We want the thickness of a film with (110) faces at which BN (zinc blende) has a mean nearest-neighbour distance of 1.530 Å, with a tolerance of 0.003 Å. Each run is an r2SCAN calculation in VASP 6.6.1. Only the following settings can be used in a run: 3.8, 7.6, 11.5 and 15.3 Å.

Run 1 is at 15.3 Å and gives 1.538 Å.

The result of the first run, made at the edge of the range of settings, was above the target. This leaves settings on one side only. Of these, 7.6 Å is run next, with the result 1.511 Å.

The results at 7.6 Å and 15.3 Å enclose the target. A run at 11.5 Å, between them, gives 1.529 Å.

This is within the tolerance, so the search ends.